At which thickness of a film with (010) faces does Al2GaN3 (Imm2) reach a band gap of 1.539 eV, within 0.040 eV? Runs with PBEsol in Quantum ESPRESSO answer this. The grid of settings is fixed at 4.7, 9.4, 14.1 and 18.7 Å, so every run has to use one of these.

Run 1: 14.1 Å, result 2.285 eV.

The value is above target. To find the direction, a second run at 18.7 Å gives 2.378 eV.

Direction reversed. Run at 4.7 Å returns 1.524 eV.

This is within tolerance of the target, so the search ends.